**Search for a target elastic constant C12 among crystals that contain cadmium**

Among 13 crystals that contain cadmium, one with an elastic constant C12 of 33.90 GPa within 3.00 GPa is sought. Candidates are calculated one after another using PBEsol in VASP 6.6.1.

From earlier calculations, the candidates have the following values of volume per atom.

| candidate | structure | volume per atom (Å³) |
|---|---|---|
| Ta2Cd2O7 | Fd-3m | 12.76 |
| HgCdSe2 | P6_3mc | 28.65 |
| CdS | zinc blende | 24.81 |
| Mg4ZnCdO6 | P-3m1 | 10.01 |
| CdSnS2 | R-3m | 21.79 |
| Mg2ZnCdO4 | P4mm | 10.60 |
| Cd3Pd2 | P-3m1 | 19.24 |
| CdSnSe2 | R-3m | 24.40 |
| CdCO3 | R-3c | 11.49 |
| Cd2HgSeS2 | P3m1 | 26.15 |
| MgCdAg2 | Heusler | 17.86 |
| ZrCdO3 | R32 | 13.22 |
| MgBeCd2Te4 | P3m1 | 30.94 |

For crystals that contain cadmium, previous results show a lower elastic constant C12 in most cases where the volume per atom is larger. This relation directs the search.

1. The search begins with Mg2ZnCdO4, whose elastic constant C12 comes out as 92.36 GPa.
2. Since the result is too high, CdSnSe2 is chosen next for its larger volume per atom (24.40 Å³). Its calculation yields 46.03 GPa.
3. Following a straight line through the two most recent results leads to a volume per atom near 28.01 Å³. The next candidate is therefore HgCdSe2, at 28.65 Å³, giving 45.41 GPa.
4. This is too high, so a crystal with a larger volume per atom is taken next: MgBeCd2Te4, whose volume per atom is 30.94 Å³. It gives 32.07 GPa.

This crystal thus meets the target of 33.90 GPa within the tolerance and ends the search after four runs.